Biaxial strain in the (001) plane required for a target volume per atom in PtSn2Se3S3 (Cm)

This search determines the biaxial strain in the (001) plane that gives PtSn2Se3S3 (Cm) a volume per atom of 23.548 Å³ within 0.020 Å³. Each run is an r2SCAN+rVV10 calculation in the unnamed plane-wave code. Only the following settings can be computed: 0, +0.8, +1.6 and +2.4 %.

Starting at 0 %, the result is 23.208 Å³.

The next run uses +1.6 % and gives 23.461 Å³. It was chosen because the value so far is too low and stretching a crystal usually gives it more volume.

A straight line through the last two runs reaches the target at about +2.15 %. The nearest available setting is +2.4 %, which gives 23.561 Å³.

The result lies close enough to the target of 23.548 Å³, so no further run is needed.